The question was which of 14 crystals of space group Cm had an effective hole mass of 0.451 mₑ, within 0.070 mₑ. We calculated the effective hole mass one candidate at a time, with rev-vdW-DF2 in VASP 6.6.1.

Earlier calculations gave the band gap of each candidate. The table lists them.

| candidate | band gap (eV) |
|---|---|
| AlIn7S8 | 0.86 |
| WTeS | 0.87 |
| In3Se2S | 0.34 |
| Sn8Se3S5 | 0.74 |
| MgGeO2 | 1.43 |
| Mo4Te7Se | 0.65 |
| Bi5SbS9 | 0.53 |
| ZnGe2SnO4 | 1.20 |
| In6TeSe2S3 | 0.32 |
| Sn8Te5S3 | 0.51 |
| Al6Se5S | 1.19 |
| CdSn3O4 | 0.86 |
| Ga3In3Se4S2 | 0.51 |
| Ga3In5S8 | 0.77 |

We relied on a trend seen in crystals of space group Cm. Where the band gap was larger, the effective hole mass was mostly larger too. The next candidate was picked on that basis. The search began with Mo4Te7Se, which gave 2.005 mₑ. The result was above the target. We chose In6TeSe2S3, whose band gap was smaller at 0.32 eV. It gave 0.121 mₑ. The linear estimate gave a band gap of about 0.38 eV. In3Se2S, at 0.34 eV, was the nearest candidate left. Its result was 0.136 mₑ. Below the target. A crystal with a larger band gap was needed. We took Sn8Te5S3 (0.51 eV), which gave 0.319 mₑ. Fitting a straight line to the last two results gave a band gap of about 0.63 eV. The next run was on Bi5SbS9, with 0.53 eV. The value was 0.464 mₑ. That result lay within the tolerance. This was the crystal looked for, found after five runs.